Finding which of the 10 crystals that contain phosphorus has a Young's modulus of 280 GPa, within 2 GPa, meant calculating the candidates one after the other, which I did with r2SCAN in the unnamed code.

From earlier calculations, the mean nearest-neighbour distance of each candidate is already known, as the table below shows.

| candidate | mean nearest-neighbour distance (Å) |
|---|---|
| In2BAsP2 (Cm) | 2.2114 |
| In6SbAsP4 (C222) | 2.5973 |
| GaIn2AsP2 (Cm) | 2.4501 |
| AlInAsP (P3m1) | 2.4792 |
| Ga6SbAsP4 (C222) | 2.4035 |
| GaIn6P7 (R3) | 2.4879 |
| AlIn2AsP2 (Cm) | 2.4503 |
| AlP (NiAs type) | 2.5195 |
| Zn2GaPN4 (I-4) | 1.7862 |
| Al6SbAsP4 (C222) | 2.4142 |

For crystals that contain phosphorus, earlier results show the mean nearest-neighbour distance and Young's modulus mostly move in opposite directions: where the mean nearest-neighbour distance is larger, the Young's modulus is mostly lower. That guided the choice. The search began with AlInAsP, at 96 GPa. Since the result was below the target, I moved to Zn2GaPN4, with a smaller mean nearest-neighbour distance of 1.7862 Å, and got 279 GPa. That makes this crystal the one being looked for, and the search stops here.